Target: a minimum direct gap of 6.13 eV, give or take 0.20 eV. Candidates: 9 crystals of space group I-42m that contain oxygen. Method: GLLB-SC in GPAW 26.7.0, one crystal per run. All structures were first relaxed with PBE. The calculations here then started from them.

Known beforehand, the mean atomic mass of the candidates:

| candidate | mean atomic mass (u) |
|---|---|
| MgZn3O4 | 35.56 |
| NaScHf2O6 | 52.09 |
| ZrHf3O8 | 62.89 |
| ZrHf2TiO8 | 52.01 |
| Zr3SnO8 | 43.36 |
| Zr3HfO8 | 48.35 |
| TiAl2PbO6 | 40.50 |
| VCu3O4 | 38.20 |
| Zr3GeO8 | 39.52 |

The choice is guided by earlier results for crystals of space group I-42m that contain oxygen, in which a higher mean atomic mass mostly meant a larger minimum direct gap.

1. We start with ZrHf3O8, which gives 7.71 eV.
2. Too high, so we go to a lower mean atomic mass: ZrHf2TiO8 (52.01 u), which gives 5.83 eV.
3. Join the last two results with a straight line and the target falls at a mean atomic mass near 53.75 u. We take NaScHf2O6, with 52.09 u, and get 6.09 eV.

This is the crystal that was sought, with a value matching 6.13 eV.